Finding the biaxial strain in the (010) plane at which HfGe2N4 (Pm) attains a chosen mean nearest-neighbour distance

I sought the biaxial strain in the (010) plane at which the mean nearest-neighbour distance of HfGe2N4 (Pm) reaches 1.906 Å within 0.002 Å, using PET-OMAD-S calculations in UPET. Calculations can be carried out only at the following settings: 0, +1.5, +3 and +4.5 %.

The initial calculation at 0 % resulted in 1.867 Å.

Given that stretching a crystal usually moves its atoms apart, and that the value so far was too low, the appropriate next setting was +1.5 %. At this setting I found 1.880 Å.

A straight line through the last two runs reaches the target at about +4.5 %. The nearest available setting is +4.5 %, which gave 1.905 Å.

This lies within the tolerance around the target of 1.906 Å, so I ended the search after three runs.